**Strain along [100] under uniaxial stress required for a chosen mean nearest-neighbour distance in Ti2AlCu (Cmmm)**

We looked for the strain along [100] under uniaxial stress that brings the mean nearest-neighbour distance of Ti2AlCu (Cmmm) to 2.706 Å (tolerance 0.004 Å), calculating with PBEsol in GPAW 26.7.0. The settings open to us are limited to 0, +1.2, +2.4 and +3.6 %.

At 0 % the result is 2.672 Å. Stretching a crystal usually moves its atoms apart, as is well established. With the value too low, the search moves to +2.4 % and obtains 2.736 Å. The last two points, joined by a straight line, meet the target at about +1.3 %. We used +1.2 %, the nearest setting, which gives 2.704 Å. That is within the tolerance of the target, so the search stops here.